**Reaching a set band gap in Zn4TeSeS2 (P3m1) by adjusting the strain along [0001] under uniaxial stress**

At which strain along [0001] under uniaxial stress does the band gap of Zn4TeSeS2 (P3m1) come to 0.330 eV, within 0.009 eV? Calculations with PBEsol in GPAW answer this. The data set covers -2, -1, 0 and +1 % and no intermediate settings.

A first calculation at 0 % yields 0.266 eV.
The value is below the target. With only one run, the direction is not yet known, so +1 % is tried next and gives 0.196 eV.
Drawing a straight line through the last two results puts the target near -0.9 %. The closest setting on offer, -1 %, gives 0.329 eV.
With the target of 0.330 eV met within the tolerance, the search ends.